### Worked example: finding the strain along [100] under uniaxial stress at which Li4PbSe2I2 (P4/mmm) reaches a chosen minimum direct gap

The task: find the strain along [100] under uniaxial stress at which Li4PbSe2I2 (P4/mmm) has a minimum direct gap of 0.67 eV, give or take 0.01 eV. Each trial is a WC calculation run in FLEUR. A relaxation with PBE provided the crystal structures for these calculations. For this exercise, a calculation can be done at 0, +1.2, +2.4 and +3.6 %, but not in between or beyond these values.

We start at 0 %. The result is 0.79 eV.

We began at one end of the range and got a value above the target. The search can only continue in one direction now. Trying +2.4 % gives 0.71 eV.

Drawing a straight line through the last two points, we expect the target near +3.6 %. We run the closest setting, +3.6 %, and get 0.67 eV.

This meets the target of 0.67 eV within the tolerance, which took three runs in all.